This section determines the biaxial strain in the (110) plane that gives TiO2 (P4_2/mnm) an in-plane stress of -19.72 GPa, within 2.00 GPa, from Buckingham calculations in LAMMPS. The available settings are limited to -3, -1.5, +1.5 and +3 %.

Our starting point is -1.5 %, with a result of -9.53 GPa. The current value is too high. Since more stretching needs more tensile stress, the next run uses -3 % and gives -20.79 GPa. This value is within the tolerance, which ends the search.